Using VASP with PBE, we vary the share of Na replaced by Ag for NaLiSe (half-Heusler) until its Young's modulus comes to 32.84 GPa, within 0.70 GPa. Runs are possible only at 0, 25, 50, 75 and 100 %, so the answer is limited to these settings.

We start at 100 % and obtain 45.07 GPa. Run one was made at the edge of the available settings. Its value was too high, which leaves settings on one side only. Setting 50 % comes next and gives 36.15 GPa. From the last two runs, a linear estimate gives 31 %. At 25 %, the closest available setting, the result is 32.65 GPa. The result is close enough to 32.84 GPa, and no further runs are needed.